VMn4Cr2W (R-3m): finding the right biaxial strain in the (0001) plane for a target density

So for VMn4Cr2W (R-3m), we're looking for the biaxial strain in the (0001) plane where the density comes out at 9.842 g/cm³, within 0.010 g/cm³. The runs are PBEsol, done in SIESTA 5.4.2. Runs are possible at 0, +0.75, +1.5 and +2.25 %. That's the full list.

First run: 0 %. Result: 9.984 g/cm³. Our value is too high. Because stretching a crystal usually lowers its density, the next step is +1.5 %. It gives 9.839 g/cm³. That is within the tolerance. We stop here.